Which of 15 crystals of four elements has an effective electron mass of 2.6 mₑ, within 0.1 mₑ? The effective electron mass is determined for one candidate at a time with GPAW 26.7.0 using PBEsol. The table below lists the band gap of each candidate, taken from earlier calculations.

```
candidate           band gap (eV)
In8SiGeO16 (P-1)              1.1
Ba3HfAl2O8 (Cm)               2.7
NaIn3P2Te2 (P-4m2)            0.3
Cs2NaScCl6 (Fm-3m)            4.0
NaAsPI (P4mm)                 0.7
NaAgH2O2 (Pma2)               1.4
MgCdSn2O6 (Pmn2_1)            1.6
Tl6SiGeF14 (Cmmm)             3.4
Hf2SiGeO8 (P2/m)              1.7
CsAg2Br2Cl (Ama2)             2.1
Sr2NiPtO6 (P-3m1)             0.8
CsRbPt3S4 (Cmmm)              1.4
MgCdSi2As4 (I-4)              1.1
TaCu3TeSe3 (R3m)              1.3
TiSi2SnO8 (P3)                3.6
```

For crystals of four elements, earlier results show that the band gap and the effective electron mass mostly rise together, with a larger band gap usually coinciding with a larger effective electron mass, and the search made use of this.

The first calculation, for Sr2NiPtO6, returns 1.2 mₑ. Since the target is undershot, the next candidate is Ba3HfAl2O8, whose band gap is larger at 2.7 eV, and it returns 0.5 mₑ. The result for Ba3HfAl2O8 has moved away from the target, contrary to the rule of thumb, so the band gap is evidently not all that matters. As the result falls short of the target, the search turns to a crystal with a larger band gap, namely Cs2NaScCl6 (4.0 eV), and obtains 2.6 mₑ. As this result meets the target within the tolerance, this crystal is the one being looked for, and the search was complete after three runs.